Which of these 8 crystals of space group P6_3/mmc has a shear modulus of 109.7 GPa, within 4.0 GPa? To answer that, the candidates were calculated one at a time with PET-MAD-S 1.6 in UPET 0.3.1.

From earlier calculations, the volume per atom of each candidate is already known:

| candidate | volume per atom (Å³) |
|---|---|
| V2GaP | 14.6 |
| Ta4SiC3 | 12.3 |
| Ag | 17.5 |
| Zr4AlN3 | 14.3 |
| Cs2Te | 47.4 |
| Cs2S | 38.1 |
| Cs2Se | 41.0 |
| Ti3AlB2 | 13.8 |

Among crystals of space group P6_3/mmc, a larger volume per atom has mostly gone with a lower shear modulus in earlier results. I used that to guide the choice. For the first run I took Ti3AlB2, and the result is 69.5 GPa. Too low, so the next choice is a crystal whose volume per atom is smaller. That is Ta4SiC3, at 12.3 Å³, and it comes out at 110.6 GPa. This crystal is the answer, since its result is within the tolerance of the target.